### Tuning the mean nearest-neighbour distance of TaAu3Te2S2 (Cmm2) by biaxial strain in the (010) plane

At which biaxial strain in the (010) plane the mean nearest-neighbour distance of TaAu3Te2S2 (Cmm2) reaches 2.4639 Å, within 0.0009 Å, is determined below by a series of SCAN calculations in VASP. The available runs are restricted to the settings -2.4, -1.6, -0.8 and 0 %.

The first run, at -2.4 %, gives 2.4614 Å. As the current value is too low and stretching a crystal usually moves its atoms apart, the search moves to -0.8 %. The result there is 2.4704 Å.

From the last two runs, a linear estimate puts the target at approximately -1.96 %. The next run is therefore at -1.6 %, the nearest setting available, and gives 2.4659 Å. Neither -2.4 % nor -1.6 %, which are neighbours among the available settings, gives a result within the tolerance, although the target of 2.4639 Å lies between them. The nearest is -1.6 % with 2.4659 Å. Interpolating linearly, the target would be reached at about -1.96 %.

A record of all runs, in the sequence performed, is given in the table below.

```
strain (%)	mean nearest-neighbour distance (Å)
-2.4	2.4614
-0.8	2.4704
-1.6	2.4659
```